For a set of 12 crystals that contain tin, a candidate with a shear modulus of 41 GPa, within 1 GPa, was sought. The calculations were performed with UPET and PET-OMat-S, one candidate at a time. The mean nearest-neighbour distance of each candidate, as known from earlier calculations, is listed in the following table.

```
candidate,mean nearest-neighbour distance (Å)
Au3Pd3Sn2 (Pm),2.7667
NiAuSn2 (P3m1),2.6353
SiGeSn2 (Imm2),2.5441
MnPd2Sn (Heusler),2.7809
SrSnS2 (P2_1/c),2.7545
Mg2InSn (Cmmm),3.1920
Al2Ni7Sn2 (P-6m2),2.4214
CdSnSbP (R3m),2.6205
AgPtSn2 (P-3m1),2.7767
CuAu2Sn3 (Cm),2.7228
Zr3Nb3SnSb (R3),2.8111
CoNi2Sn6 (Immm),2.6904
```

For crystals that contain tin, earlier results indicate that the shear modulus is mostly lower when the mean nearest-neighbour distance is larger. This relation was applied in selecting the candidates.

1. The first candidate was CoNi2Sn6, for which a shear modulus of 29 GPa was obtained.
2. A crystal with a smaller mean nearest-neighbour distance was required, since the result was too low. For Al2Ni7Sn2, with 2.4214 Å, the calculation yielded 41 GPa.

Agreement within the tolerance was thereby obtained, and the search among the crystals was ended after two runs.